This search looks for the strain along [1-100] under uniaxial stress at which the mean nearest-neighbour distance of GaN (wurtzite) hits 1.9421 Å to within 0.0010 Å, using r2SCAN as implemented in VASP. Calculations can be done at -2.4, -1.2, 0, +1.2 and +2.4 %, and at no other setting.

A first calculation at 0 % yields 1.9494 Å. The current result is too high. It helps to recall that stretching a crystal usually moves its atoms apart. Following that, we moved to -1.2 %, with a result of 1.9415 Å. The result lies within the tolerance, and we stop the search at this point. For exactly 1.9421 Å, interpolation between the runs gives about -1.11 %.